Among 14 crystals of space group I-42m, one with a volume per atom of 13.040 Å³, within 0.500 Å³, is sought. Each candidate gets a separate PET-OMat-S+D3(BJ) calculation in UPET 0.3.1. The mean atomic mass is already known for every candidate:

<table>
<tr><th>candidate</th><th>mean atomic mass (u)</th></tr>
<tr><td>CdAg2SnS4</td><td>71.89</td></tr>
<tr><td>Al3InAs4</td><td>61.93</td></tr>
<tr><td>CdCu2SnS4</td><td>60.81</td></tr>
<tr><td>Ga2CdSnAs4</td><td>83.78</td></tr>
<tr><td>K2AlInTe4</td><td>91.30</td></tr>
<tr><td>AlAgHg2Te4</td><td>130.80</td></tr>
<tr><td>Cu2ZnSnSe4</td><td>78.38</td></tr>
<tr><td>CdCu2SiTe4</td><td>97.25</td></tr>
<tr><td>CaZn3O4</td><td>37.53</td></tr>
<tr><td>TlAgHg2Te4</td><td>152.98</td></tr>
<tr><td>CdCu2SnTe4</td><td>108.58</td></tr>
<tr><td>CdCu2SnSe4</td><td>84.26</td></tr>
<tr><td>Ga4Sb2AsP</td><td>78.54</td></tr>
<tr><td>Ga2CdPbAs4</td><td>94.84</td></tr>
</table>

In earlier results for crystals of space group I-42m, those with a higher mean atomic mass mostly have a larger volume per atom. The choice of candidate follows this trend.

The first candidate is AlAgHg2Te4, with a volume per atom of 32.484 Å³. Too high, so the search moves to a lower mean atomic mass and takes CaZn3O4 (37.53 u), which yields 13.230 Å³. This is the crystal the search was looking for.